I looked for the share of Ge replaced by C at which the volume per atom of Si5Ge3 (P-43m) reaches 21.135 Å³, within 0.400 Å³, by calculating it with PET-OMAD-S in UPET. Only 0, 33.3, 66.7 and 100 % can be used as settings.

A first run at 33.3 % results in 17.654 Å³. The result falls short of the target, but from one run I cannot tell whether to increase or decrease the setting. A second run at 0 % gives 20.892 Å³. That is close enough to the target of 21.135 Å³, and no further runs were needed.